VASP calculations with PBEsol guide the search. The target is a minimum direct gap of 0.970 eV for GaAlP2 (R3m), within 0.008 eV. We vary the shear strain between [0001] and [1-100]. We restrict the search to the settings we can compute, which are 0, +1.2, +2.4 and +3.6 %.

Run one uses +2.4 % and yields 0.870 eV. The value is too low. One run does not show which way to go, so we try +1.2 %. It gives 0.926 eV. We draw a straight line through the last two results. It hits the target near +0.3 %. We run at 0 %, the closest setting, and get 0.972 eV. This is close enough. We end the search here.